# Screening films with (11-20) faces for a set minimum direct gap

Here we ask which of 13 films with (11-20) faces comes within 0.1 eV of a minimum direct gap of 2.0 eV. Calculations with PBEsol+D3(BJ) in SIESTA are run for one candidate after another.

For each candidate, the mean nearest-neighbour distance is already known from earlier calculations. The values are collected in the following table.

```json
[
  {"candidate": "MgZnO2(11-20)", "crystal structure": "P3m1", "film": "6.5 Å", "mean nearest-neighbour distance (Å)": 1.9179},
  {"candidate": "CdS(11-20)", "crystal structure": "wurtzite", "film": "8.3 Å", "mean nearest-neighbour distance (Å)": 2.4696},
  {"candidate": "LaAgF4(11-20)", "crystal structure": "R-3m", "film": "6.2 Å", "mean nearest-neighbour distance (Å)": 2.3321},
  {"candidate": "In2S3(11-20)", "crystal structure": "R-3c", "film": "9.9 Å", "mean nearest-neighbour distance (Å)": 2.5309},
  {"candidate": "Zn3Cd2S5(11-20)", "crystal structure": "R3m", "film": "3.9 Å", "mean nearest-neighbour distance (Å)": 2.3092},
  {"candidate": "KBiS2(11-20)", "crystal structure": "R-3m", "film": "4.2 Å", "mean nearest-neighbour distance (Å)": 2.6924},
  {"candidate": "Zn2AsBr(11-20)", "crystal structure": "R3m", "film": "4.1 Å", "mean nearest-neighbour distance (Å)": 2.3842},
  {"candidate": "CdZnS2(11-20)", "crystal structure": "P3m1", "film": "3.9 Å", "mean nearest-neighbour distance (Å)": 2.3230},
  {"candidate": "RbLaF4(11-20)", "crystal structure": "R-3m", "film": "4.2 Å", "mean nearest-neighbour distance (Å)": 2.3541},
  {"candidate": "Cd2HgS3(11-20)", "crystal structure": "P3m1", "film": "4.1 Å", "mean nearest-neighbour distance (Å)": 2.4546},
  {"candidate": "MgHgS2(11-20)", "crystal structure": "R3m", "film": "4.1 Å", "mean nearest-neighbour distance (Å)": 2.4090},
  {"candidate": "AlInP2(11-20)", "crystal structure": "R3m", "film": "8.1 Å", "mean nearest-neighbour distance (Å)": 2.3952},
  {"candidate": "Sr2IN(11-20)", "crystal structure": "R-3m", "film": "5.9 Å", "mean nearest-neighbour distance (Å)": 2.6565}
]
```

When choosing among films with (11-20) faces, it helps that a larger mean nearest-neighbour distance has mostly gone with a smaller minimum direct gap in earlier results for such crystals. We let this guide the search.

Our first calculation is for Sr2IN(11-20), with a result of 0.5 eV. We are too low, which points to a crystal with a smaller mean nearest-neighbour distance. With 2.4546 Å, Cd2HgS3(11-20) fits, and it gives 2.0 eV. This is the crystal we were looking for.